At which biaxial strain in the (100) plane does Pb6Te5Se (C2/m) reach a density of 7.690 g/cm³, within 0.010 g/cm³? I worked this out with PBE calculations in VASP 6.6.1. For the setting itself, the options are limited to -1.2, 0, +1.2 and +2.4 %.

At 0 %, the first result was 7.865 g/cm³. With the current value too high, and given that stretching a crystal usually lowers its density, the sensible next step was +1.2 %. It produced 7.777 g/cm³. The last two runs, joined by a straight line, point to roughly +2.4 %. I used +2.4 %, the closest available, and it gave 7.691 g/cm³. With that, the target of 7.690 g/cm³ is met within the tolerance, and the search is done.